Finding the pressure that gives MoP (WC type) the c-axis Drude plasma energy we want

This example shows how to search for the pressure that brings the c-axis Drude plasma energy of MoP (WC type) to 6.22 eV, within 0.02 eV. Each run is a PBEsol calculation in the unnamed code. Only the following settings are available for the runs: 0, 4, 8 and 16 GPa.

Starting at 0 GPa, we obtain 6.10 eV. Our first run sat at one end of the range of settings, and the value it gave was too low. The only way forward is towards the other end, so we try 8 GPa next and obtain 6.32 eV. Fitting a straight line to the last two runs puts the target at about 4.4 GPa. Running at the nearest available setting, 4 GPa, we obtain 6.21 eV. The result is close enough to the target value of 6.22 eV, so no further runs are needed.